Which of 10 crystals that contain boron has a formation energy of 0.29 eV/atom, within 0.07 eV/atom? The formation energy is calculated one candidate at a time with PBEsol in VASP 6.6.1.

The table below lists the mean nearest-neighbour distance of each candidate from earlier calculations.

```
candidate	structure	mean nearest-neighbour distance (Å)
NiB	Pnma	1.9470
MnW2B2	P4/mbm	2.1305
B4PN3	P-43m	1.6599
KMgBO3	P6_3/mmc	1.7221
Ga2W2BC	Amm2	2.2679
Co2B	Fddd	2.0853
ScGa2InB4N8	C2	1.7025
InPd6BBi	P-6	2.5000
InBSbAs	Pmm2	2.2784
Sc3Al2BN6	Cm	1.8341
```

In earlier results for crystals that contain boron, mean nearest-neighbour distance and formation energy mostly rise together. We pick candidates with this in mind. First candidate: ScGa2InB4N8. Result: −0.78 eV/atom. The value is below the target, so we pick a larger mean nearest-neighbour distance. Co2B has 2.0853 Å and gives −0.31 eV/atom. The result falls short of the target. We move to InBSbAs, with a larger mean nearest-neighbour distance of 2.2784 Å, and get 0.30 eV/atom. With 0.30 eV/atom, InBSbAs meets the target of 0.29 eV/atom. This took three runs.